# A target elastic constant C33 among crystals of space group P3m1

Among 13 crystals of space group P3m1, we look for one with an elastic constant C33 of 291 GPa, within 20 GPa. The elastic constant C33 is calculated for one candidate at a time with PET-OMat-S in UPET 0.3.1. The starting point is the volume per atom of each candidate, which earlier calculations have already supplied:

| candidate | volume per atom (Å³) |
|---|---|
| HgSiPN | 17.691 |
| CuRhSbAs | 18.227 |
| Cd4TeSe2S | 30.460 |
| SiGeSn2Pb2 | 33.722 |
| TiCo8Mo3 | 12.066 |
| HfSi5SnC5 | 13.167 |
| V3Pd3Pt2Ge2 | 17.282 |
| TaMoN | 12.993 |
| VMnSbAs | 18.101 |
| AlInB2N4 | 9.422 |
| Mg3Zn2CdSe6 | 26.317 |
| Fe2Co7Pt | 11.684 |
| AlCuIr | 13.865 |

The choice of candidates is guided by what earlier results show for crystals of space group P3m1: a larger volume per atom usually comes with a lower elastic constant C33.

First in line is CuRhSbAs, with a result of 172 GPa.

To bring the value up toward the target, we take TaMoN, with a smaller volume per atom of 12.993 Å³. Its result is 413 GPa.

Joining the last two results with a straight line points to a volume per atom near 15.643 Å³. The closest remaining candidate is V3Pd3Pt2Ge2, at 17.282 Å³, which yields 185 GPa.

Following a straight line through the latest pair of results gives a volume per atom of about 15.288 Å³. At 13.865 Å³, AlCuIr is the closest candidate left, and it gives 304 GPa.

This result is within the tolerance, and so this crystal is the answer to the search.